The aim here is to identify, among 15 crystals that contain oxygen, a crystal whose minimum direct gap equals 2.9 eV within 0.2 eV. Candidates are calculated one after another with PBE+D3(BJ) in Quantum ESPRESSO.

For each candidate, the mean atomic mass is already available and is listed below.

<table>
<tr><th>candidate</th><th>mean atomic mass (u)</th></tr>
<tr><td>CaMgH4O4 (C2/m)</td><td>13.2</td></tr>
<tr><td>LiIO4 (I4_1/a)</td><td>33.0</td></tr>
<tr><td>ZnSn3O4 (I4mm)</td><td>60.7</td></tr>
<tr><td>CdPbO2 (P2_1/m)</td><td>87.9</td></tr>
<tr><td>KBiO2 (P4mm)</td><td>70.0</td></tr>
<tr><td>CaH2O2 (P-3m1)</td><td>14.8</td></tr>
<tr><td>RbClO3 (R3m)</td><td>33.8</td></tr>
<tr><td>SiO2 (I-4m2)</td><td>20.0</td></tr>
<tr><td>MgZn2O3 (P-3m1)</td><td>33.8</td></tr>
<tr><td>AlInO3 (R3m)</td><td>38.0</td></tr>
<tr><td>Li3AuH4O4 (Cm)</td><td>23.8</td></tr>
<tr><td>Sb2O3 (Pccn)</td><td>58.3</td></tr>
<tr><td>LiLaO2 (P4/mmm)</td><td>44.5</td></tr>
<tr><td>SnO2 (CdI2 type)</td><td>50.2</td></tr>
<tr><td>MgIn2SiO6 (P-6m2)</td><td>37.8</td></tr>
</table>

For crystals that contain oxygen, earlier results suggest that a higher mean atomic mass usually accompanies a smaller minimum direct gap, and the candidates are chosen with this in mind.

The first candidate is MgZn2O3, for which the minimum direct gap comes out as 2.0 eV.

Being too low, this value points to a crystal with a lower mean atomic mass. Li3AuH4O4, with 23.8 u, is calculated next and gives 2.9 eV.

With this value, the crystal meets the target of 2.9 eV and the search is complete after two runs.